**The lattice parameter a of TaSiGe (I4mm) as a function of the share of Ta replaced by Mo**

Using Quantum ESPRESSO with PBE, we search for the share of Ta replaced by Mo at which the lattice parameter a of TaSiGe (I4mm) comes to 3.329 Å within 0.003 Å. Runs can be carried out at 0, 25, 50, 75 and 100 % but not in between or beyond these settings.

We start at 50 %, which gives 3.310 Å.

The value is below the target. One run alone cannot tell us the direction, so we try 25 % next and obtain 3.330 Å.

That is within the tolerance, so the search stops here.

Between the runs, an interpolation suggests that 3.329 Å is reached exactly at about 26.2 %.